### Searching point defects in crystals that contain gallium for a target change in volume per atom

Sought: a crystal among 12 point defects in crystals that contain gallium with a change in volume per atom of 1.45 %, to within 0.20 %. Calculations use PBE+D3(BJ) in GPAW 26.7.0, one candidate after another.

Each candidate's distance to the site's neighbours is known from earlier calculations and appears in the following table.

```
candidate    crystal structure                                                               defect  mean distance to neighbours (Å)
GaInS2                     R3m                                           Zn-doped, cell of 28 atoms                           2.4331
Ga8Se5S3                  P3m1                                           Si-doped, cell of 48 atoms                           2.3860
Ga4In4Se7S                P3m1                                                               25% Zn                           2.4097
Ga2CS                      R3m                                           Sb-doped, cell of 28 atoms                           2.5426
Ga2Tl2TeSe3               P3m1                                           Zn-doped, cell of 32 atoms                           2.5259
GaCuSb2Te5                P3m1                                            I-doped, cell of 36 atoms                           3.1639
Ga2In2TeSe3               P3m1                                                             8.33% Cl                           2.7119
Ga4SeS3                   P3m1                                            C-doped, cell of 32 atoms                           1.9768
Ga8Se7S                   P3m1                                                             14.3% As                           2.4360
Ga4TeSe3                  P3m1  I-doped, +2.4% biaxial strain in the (0001) plane, cell of 32 atoms                           2.8327
Ga3InS4                   P3m1                                           Sn-doped, cell of 32 atoms                           2.6012
Ga4TeSe2S                 P3m1                                           Sn-doped, cell of 32 atoms                           2.7585
```

Earlier results for point defects in crystals that contain gallium show that those with a larger distance to the site's neighbours mostly have a larger change in volume per atom, and this guides the choice.

First up is Zn-doped Ga2Tl2TeSe3, with a result of −2.02 %. That lies below the target. Choosing a larger distance to the site's neighbours leads to I-doped GaCuSb2Te5, at 3.1639 Å, which gives 1.31 %. Its result matches the target of 1.45 % within the tolerance, and the search stops after two runs.